## Locating the biaxial strain in the (0001) plane at which SrGaSnH (P3m1) reaches a set density

The task is to find the biaxial strain in the (0001) plane that puts the density of SrGaSnH (P3m1) at 5.35 g/cm³, with a tolerance of 0.01 g/cm³. We calculate with PBEsol, using VASP. The available settings are -0.8, 0, +0.8 and +1.6 %. There are no runs at any other setting.

First run, at 0 %: 5.40 g/cm³. Current value: too high. The physics says that stretching a crystal usually lowers its density, so the next setting is +1.6 %, and it yields 5.30 g/cm³.

A linear estimate from the last two runs gives about +0.80 %. The closest available setting is +0.8 %, and it gives 5.35 g/cm³. That is close enough to 5.35 g/cm³, within the tolerance, so the search ends after three runs.